Calculations with LDA in SIESTA 5.4.2 were used to find the biaxial strain in the (0001) plane at which the band gap of WMoTe3Se (P3m1) came to 0.645 eV, to within 0.007 eV. The geometries used here came from an earlier relaxation with rev-vdW-DF2. Runs were available for -1, -0.5, 0, +0.5 and +1 %, and only for these.

The first run, at 0 %, gave 0.589 eV. Since the result was too low and a single run gave no direction, a second run followed at -1 %. The result was 0.644 eV. With this the target of 0.645 eV was met within the tolerance, and the search stopped.